For MgSe (rock salt), the isotropic strain was sought at which the width of the top valence band equalled 2.51 eV to within 0.01 eV. The width of the top valence band was calculated with r2SCAN using the unnamed code. The calculations were restricted to -3, -2.5, -2, -1.5, -1, -0.5 and 0 %, and no other settings were available.

At 0 %, the initial calculation yielded 2.47 eV. Because the opening run sat at an extreme of the range and its result fell short of the target, the search continued from the one side left open. Setting -1 % was tried next and yielded 2.57 eV. The last two results, joined by a straight line, pointed to roughly -0.40 %. Since -0.5 % was the nearest available setting, the run was made there, giving 2.52 eV. This value satisfied the tolerance set for the target, and the search finished after three runs in total.